We look for the biaxial strain in the (010) plane at which ZrHf4Ti3O4 (Cm) has a mean nearest-neighbour distance of 2.227 Å. A result within 0.003 Å of this counts as a match. All runs use r2SCAN in VASP 6.6.1. The settings available to us are limited to -1.6, -0.8, 0, +0.8 and +1.6 %, so the search has to stay within these values.

The first run, at +1.6 %, gives 2.239 Å.

At this point the result is too high. Here a basic fact helps us: stretching a crystal usually moves its atoms apart. Following it, we choose +0.8 % for the next run and obtain 2.233 Å.

A straight line through the last two runs reaches the target at about 0.00 %. The nearest setting available is 0 %, and it gives 2.219 Å.

The search ends without a matching setting. The target of 2.227 Å lies between the results for 0 % and +0.8 %, which are neighbouring settings, but neither result is within the tolerance. The closer of the two is +0.8 %, with 2.233 Å. A straight line between the two results would reach the target at about +0.46 %.